At which biaxial strain in the (001) plane does the mean nearest-neighbour distance of MgO (rock salt) come to 2.0786 Å, within 0.0020 Å? Calculations with PBE+D3(BJ) in VASP answer this. Results are available for -1.5, -1, -0.5 and 0 %, and nowhere in between.

A first calculation at 0 % yields 2.1007 Å.

The value so far is too high. Since stretching a crystal usually moves its atoms apart, the next run uses -0.5 %, which gives 2.0902 Å.

Following a straight line through the last two points, the target should be reached near -1.05 %. At -1 %, the closest available setting, the result is 2.0797 Å.

Since this lies within the tolerance of the target, no further runs are needed.